# Finding a crystal with the required Young's modulus among crystals that contain oxygen

Problem: which of the 12 crystals that contain oxygen has a Young's modulus of 212 GPa, to within 6 GPa? The Young's modulus is calculated with MACE-MPA-0 in MACE, one candidate at a time.

The following table lists the formation energy for each candidate, taken from earlier calculations.

| candidate | structure | formation energy (eV/atom) |
|---|---|---|
| HfGeSn2O8 | Pmmm | −2.23 |
| Zn4TeSe2O | P-42m | −0.75 |
| HfTi2Pb3O9 | P4mm | −2.54 |
| AlIn3O6 | R32 | −2.04 |
| ZnSiO3 | R-3c | −2.05 |
| Ca4SbPO | I4mm | −1.69 |
| SiCO4 | F-43m | −1.84 |
| ZrHfO4 | I-4m2 | −3.62 |
| InCuSnO4 | Imma | −1.31 |
| Li6BrClO2 | P4/mmm | −1.84 |
| BaTiAl2O6 | P4/mmm | −2.66 |
| KZn4PO3 | P-6m2 | −1.03 |

Among crystals that contain oxygen, a higher formation energy has mostly gone with a lower Young's modulus in earlier results, and we use this to choose.

Starting with KZn4PO3, the calculated Young's modulus is 70 GPa. Too low. We therefore take BaTiAl2O6, whose formation energy is lower (−2.66 eV/atom), and obtain 210 GPa. This is the crystal we were looking for, so the search ends here.